Using SevenNet at the SevenNet-0 level, I search for the biaxial strain in the (001) plane that brings the volume per atom of AlGa4P5 (Cm) to 20.66 Å³, with a tolerance of 0.03 Å³. For this question I was limited to -1, 0, +1 and +2 %.

The initial run at +1 % gives a value of 21.08 Å³. At this point my result was too high. It is known that stretching a crystal usually gives it more volume, so the next setting I chose was 0 %, and it yielded 20.88 Å³. A straight line through the last two runs reaches the target at about -1.1 %. The nearest available setting is -1 %, which gives 20.67 Å³. The result agrees with 20.66 Å³ within the tolerance, which concluded the search. In total I made three runs.